To find a crystal with an elastic constant C44 of 74.41 GPa, within 7.00 GPa, candidates from a set of 11 elemental crystals are calculated one by one. The calculations use AM05 in Quantum ESPRESSO.

The following table collects the mean nearest-neighbour distance of the candidates, as found in earlier calculations.

| candidate | structure | mean nearest-neighbour distance (Å) |
|---|---|---|
| Rh | fcc | 2.6711 |
| Al | fcc | 2.8333 |
| Ni | fcc | 2.4422 |
| Pd | fcc | 2.7412 |
| Mn | fcc | 2.4418 |
| Hf | fcc | 3.1261 |
| Ag | bcc | 2.7918 |
| Te | P3_121 | 2.9178 |
| Cu | bcc | 2.4461 |
| Cu | fcc | 2.5122 |
| Ir | fcc | 2.7032 |

Among elemental crystals, earlier results suggest that the elastic constant C44 mostly falls as the mean nearest-neighbour distance rises. The search uses this to choose the next candidate.

First, Te is calculated. Its elastic constant C44 is 44.83 GPa. The last result is too low, so a crystal with a smaller mean nearest-neighbour distance is next: Al, whose mean nearest-neighbour distance is 2.8333 Å. It gives 43.98 GPa. Al did not follow the rule of thumb: its result lies further from the target. The mean nearest-neighbour distance is therefore not all that matters. The search goes on. To bring the result up, the search picks a crystal with a smaller mean nearest-neighbour distance: Pd (2.7412 Å). It gives 81.99 GPa. A linear estimate from the last two results places the target near a mean nearest-neighbour distance of 2.7596 Å. The closest remaining candidate is Ag, at 2.7918 Å. It gives 70.13 GPa. This crystal fits the search, and no further candidates are needed.